Adjusting biaxial strain in the (001) plane to reach a target volume per atom in Zn2CdO3 (I-4m2)

Target for this search: a volume per atom of 13.25 Å³ for Zn2CdO3 (I-4m2), within 0.01 Å³, set by choosing the biaxial strain in the (001) plane. The runs are done with PBEsol in VASP 6.6.1. At present, the calculations can be carried out at -0.75, 0, +0.75 and +1.5 % only.

Starting at -0.75 %, the calculation gives 13.13 Å³. The value so far is too low. Because stretching a crystal usually gives it more volume, the next run uses 0 %, which gives 13.18 Å³. Next, +0.75 % is chosen as the setting nearest to +1.05 %, where a straight line through the last two runs meets the target. It gives 13.21 Å³. Following a linear estimate from the last two results, the target lies near +1.75 %, so the next run is at +1.5 %. It gives 13.25 Å³. Being within the tolerance, this result concludes the search.